## Finding a target mean nearest-neighbour distance among crystals that contain gallium

Out of 9 crystals that contain gallium, we want one whose mean nearest-neighbour distance comes to 2.25 Å, with a tolerance of 0.03 Å. The mean nearest-neighbour distance is computed with PBEsol in Quantum ESPRESSO, one candidate after another. Before starting, here is the mean atomic mass of every candidate, taken as known.

\begin{tabular}{lr}
\hline
candidate & mean atomic mass (u) \\
\hline
NbGa2 (P6/mmm) & 77.5 \\
AlGa2AsN2 (P3m1) & 44.9 \\
AlGa2In2N5 (R-3m) & 46.6 \\
AlGa3O6 (R32) & 33.2 \\
Ga4As3N (P3m1) & 64.7 \\
GaPO4 (C222\_1) & 27.4 \\
ScGaInN3 (Cm) & 45.3 \\
NaLiGa2Te4 (I-4) & 85.0 \\
Y4Sc2GaInN8 (Cm) & 46.4 \\
\hline
\end{tabular}

Among crystals that contain gallium, a higher mean atomic mass mostly goes with a larger mean nearest-neighbour distance, according to earlier results. That helps us decide which candidate to try. First we calculate NaLiGa2Te4 and get 2.69 Å. We are above the target. The next crystal, Ga4As3N, has a lower mean atomic mass (64.7 u) and gives 2.26 Å. This is the one we were looking for, found after two runs.